For ZrHf2N2 (R3m) we set out to find the pressure at which its mean nearest-neighbour distance reaches 2.242 Å, within 0.001 Å, by calculation with PBEsol in ABINIT. Our runs are restricted to 0, 2.5, 5 and 10 GPa, which means any answer must come from among these points.

Our starting point was 2.5 GPa, where the calculation gave 2.249 Å.

Since pressure usually brings the atoms closer together, and the value found so far was too high, the search shifted to 10 GPa, where the result was 2.229 Å.

A linear estimate from the latest two points places the target at roughly 5.1 GPa, and the run at the nearest setting, 5 GPa, returned 2.242 Å.

The target of 2.242 Å is therefore met at 5 GPa, where the value is 2.242 Å, and three runs were needed to get there.